The task here is to find the thickness of a film with (10-10) faces at which MgO (wurtzite) has an electron affinity of 2.10 eV, allowing 0.01 eV either way. The calculations use r2SCAN in VASP. The settings at which I am able to carry out runs are 5.7, 8.6, 11.4 and 14.3 Å.

A run at 8.6 Å comes first, and it yields 2.18 eV. That is too high, and a single run does not tell me which way to go, so I make a second run at 14.3 Å. It gives 2.10 eV. That meets the tolerance, and the search is complete.